Calculations with PBEsol in VASP 6.6.1 are used to find the strain along [0001] under uniaxial stress at which the volume per atom of CoNi4Si10 (R-3m) matches 12.79 Å³, with a tolerance of 0.01 Å³. Runs were possible at -1, 0, +1 and +2 % only, and the discussion below is confined to these settings.

The first calculation, at 0 %, gives 12.86 Å³. At -1 %, the calculation gives 12.79 Å³. This setting was selected because the preceding value was too high and because stretching a crystal usually gives it more volume. As this value is within the tolerance of the target, the search is concluded, having required two runs in total.